**Which share of S replaced by Se gives Rb4MoS4 (P-43m) the volume per atom I wanted**

To find the share of S replaced by Se that brings the volume per atom of Rb4MoS4 (P-43m) to 37.409 Å³ (within 0.200 Å³), I ran a series of PBE calculations in VASP. I can only run the calculations at 0, 25, 50, 75 and 100 %, so the answer has to come from one of those settings.

My first run was at 25 %, which gives 35.409 Å³. This is below the target, but one run isn't enough to know where to go, so the second run was at 50 %, giving 36.455 Å³. From a linear estimate on the last two runs, the target should be at about 73 %. I went with 75 %, the nearest option, and it gives 37.449 Å³. Since this is within the tolerance, I ended the search here.